We want to find the strain along [100] under uniaxial stress at which SiGe3 (P-4m2) has a mean nearest-neighbour distance of 2.452 Å, within 0.001 Å. The runs are done with PBE in GPAW. Keep in mind that calculations are available only at -1.5, -0.75, 0, +0.75 and +1.5 %, so the answer has to be one of these settings.

We start at +0.75 % and obtain 2.455 Å. So far the result is too high. Recall that stretching a crystal usually moves its atoms apart. Following that, we try 0 % next and obtain 2.452 Å. The result lies within the tolerance, and we are done.